### Screening crystals of space group Pm by minimum direct gap

Among 12 crystals of space group Pm, we seek one whose minimum direct gap is 3.1 eV, to within 0.1 eV. Runs in CP2K 2026.2 with PBE give the minimum direct gap candidate by candidate. These calculations use structures relaxed earlier with PBEsol. Already known for each candidate is the mean atomic mass, listed here:

| candidate | mean atomic mass (u) |
|---|---|
| Nb3Al3N8 | 34 |
| AlGaAsP | 51 |
| ZrTi3O8 | 30 |
| HfTi3O8 | 38 |
| Si2GeSnO8 | 31 |
| HfSiSn2O8 | 48 |
| ZrGe3O8 | 36 |
| TaVO5 | 45 |
| Zr2HfSiO8 | 43 |
| MgZn3S4 | 44 |
| Ge5SnN8 | 42 |
| Sc3Al5N8 | 24 |

For crystals of space group Pm, earlier results link a higher mean atomic mass to a smaller minimum direct gap in most cases. The search uses this to pick candidates.

For TaVO5, the first candidate, the calculation gives 1.3 eV. The result falls short of the target. We move to a lower mean atomic mass and pick ZrTi3O8 (30 u), which gives 3.2 eV. That is within the tolerance, so this crystal is the one sought. The search stops here.